The aim is to determine the biaxial strain in the (001) plane at which the density of La2ZnAgSb4 (P-4m2) reaches 7.36 g/cm³ to within 0.01 g/cm³. The question is addressed through calculations with PBE in Quantum ESPRESSO. Runs were possible at -3, -2, -1 and 0 % only, and the discussion below is confined to these settings.

The first calculation, at 0 %, gives 7.30 g/cm³. At -1 %, the calculation gives 7.36 g/cm³. This setting was selected because the preceding value was too low and because stretching a crystal usually lowers its density. With this result, the target of 7.36 g/cm³ is met within the tolerance, and the search concludes after two runs.